Our task is to find the pressure for which the density of HgTe (zinc blende) comes to 8.110 g/cm³, allowing a deviation of 0.040 g/cm³. The calculations are done with PET-OMat-S in UPET. Keep in mind that the search is limited to the settings 0, 1, 2 and 4 GPa, because runs can only be carried out at these.

Our first calculation is at 0 GPa. The result is 7.350 g/cm³.

The result so far is too low. Since pressure raises the density, the next setting should lie on the side that corrects this, so we ran 2 GPa, which gave 7.774 g/cm³.

Assuming the result changes linearly through the last two runs, the target lies at about 3.6 GPa. Using the nearest possible setting, 4 GPa, we obtain 8.095 g/cm³.

This meets the target within the tolerance, and the search stops here. All together, three runs were made.